Among 11 germanium-doped crystals, one with a maximum gap near the Fermi level of 0.78 eV (tolerance 0.05 eV) is sought. Candidates are calculated one after the other with PBEsol in GPAW. For each candidate, the distance to the site's neighbours is already known from previous calculations. The values are:

```
candidate,crystal structure,defect,mean distance to neighbours (Å)
Al3As2P,Imm2,"Ge-doped, cell of 30 atoms",2.4636
Pb6SeS5,P2/m,"Ge-doped, cell of 24 atoms",2.8389
Al2InAsP2,P3m1,"Ge-doped, cell of 24 atoms",2.4408
AlF3,Cmcm,"Ge-doped, cell of 24 atoms",1.9687
Al2InAs3,C222,"Ge-doped, cell of 24 atoms",2.5078
Al3NO3,R-3m,"Ge-doped, cell of 28 atoms",2.2655
AlIn2SbP2,Imm2,"Ge-doped, cell of 30 atoms",2.5397
Al4SbAs2P,Pm,"Ge-doped, cell of 32 atoms",2.4656
AlInP2,R3m,"Ge-doped, cell of 28 atoms",2.4946
AlBN2,Pmc2_1,"Ge-doped, cell of 32 atoms",1.9544
Si5SnC6,Cm,"Ge-doped, cell of 24 atoms",1.9730
```

For germanium-doped crystals, previous results indicate that the maximum gap near the Fermi level is mostly smaller where the distance to the site's neighbours is larger. This trend is used to choose candidates.

A first calculation, for Ge-doped AlInP2, yields 1.27 eV. The result lies above the target. We therefore move to a larger distance to the site's neighbours and calculate Ge-doped Al2InAs3 (2.5078 Å), which yields 0.76 eV. This crystal therefore meets the requirement, which completes the search.